The question addressed by these PBEsol calculations in Quantum ESPRESSO is at which pressure the shear modulus of La2O3 (P-3m1) equals 44.24 GPa, within a tolerance of 0.60 GPa. Runs can be performed at 0, 2, 4, 6 and 8 GPa, and at no settings in between.

The first run, at 6 GPa, gives 53.05 GPa. The result exceeds the target, and one run is not enough to tell which way to go. At 8 GPa, the second run yields 55.52 GPa. A straight line through the last two runs reaches the target at about -1.1 GPa. The nearest available setting is 0 GPa, which gives 43.86 GPa. That value is close enough to the target of 44.24 GPa, and no further runs are needed.

The table below lists all runs described above, in the order in which they were made.

```
pressure (GPa)  shear modulus (GPa)
6                             53.05
8                             55.52
0                             43.86
```